### FeCoPd (P3m1): adjusting the strain along [0001] under uniaxial stress to set the uniaxial stress

The task is to find the strain along [0001] under uniaxial stress that gives FeCoPd (P3m1) a uniaxial stress of −1.9 GPa within 0.4 GPa. Each run is a PBEsol calculation in VASP. The set of possible settings is fixed: -2, -1, +1 and +2 %.

The first run is at +1 % and gives 2.1 GPa.

So far the value is too high. The next setting follows from the fact that more stretching needs more tensile stress, which points to −1 %. Its result is −2.1 GPa. That result is within the tolerance of the target, which ends the search.